Among 12 crystals of four elements, I looked for an effective electron mass of 0.265 mₑ to within 0.040 mₑ, calculating one candidate at a time with r2SCAN in GPAW 26.7.0. The atomic positions and cells had been relaxed with PBE before I ran these calculations.

Earlier calculations already give the band gap of each candidate, and I have collected them in the table below.

```
candidate   structure  band gap (eV)
Na2NbSbO6       Fm-3m           3.11
PbSbAsO6         P312           2.42
SrY2SnO6          R32           1.77
LuYAl2O6          R32           5.93
Al4Sb2AsP          Pm           1.00
Mg2WGeO6           R3           2.08
AlGa5As2P4       P3m1           0.73
Mg2ZnCdO4        P4mm           0.93
LiScBi2O7          C2           1.13
Sr2HfSnO6        I4/m           4.62
BaSrTi2O6        I4mm           2.23
Cs2NaInF6       Fm-3m           6.14
```

Among crystals of four elements, earlier results suggest that a larger band gap mostly goes with a larger effective electron mass. That gave me a way to choose.

First up is BaSrTi2O6, with an effective electron mass of 0.673 mₑ. Since the value is too high, I chose SrY2SnO6, with a band gap of 1.77 eV, which is smaller. The result is 0.469 mₑ. By a straight line through the last two points, the target should lie at a band gap near 1.31 eV. I chose LiScBi2O7 (1.13 eV) and got 0.512 mₑ. The result for LiScBi2O7 moved away from the target, against the rule of thumb, so the band gap is not all that counts. I carried on with the search. Since the value is too high, I chose AlGa5As2P4, with a band gap of 0.73 eV, which is smaller. The result is 0.243 mₑ. So this is the crystal the search was meant to find.